At what biaxial strain in the (0001) plane does Si3GeSn4 (R3m) reach a volume per atom of 26.983 Å³, to within 0.040 Å³? Calculations with PBEsol in the unnamed plane-wave code can settle this. You can't pick an arbitrary value here. Runs are possible only at -1, -0.5, 0, +0.5 and +1 %.

The run at 0 % is the starting point, and it yields 27.188 Å³. The value so far is too high. Since stretching a crystal usually gives it more volume, the next setting to try is −1 %, and that gives 26.833 Å³. The linear estimate through the last two runs is about −0.58 %. Running the nearest setting, −0.5 %, gives 27.009 Å³. That meets the target within the tolerance, and the search ends here.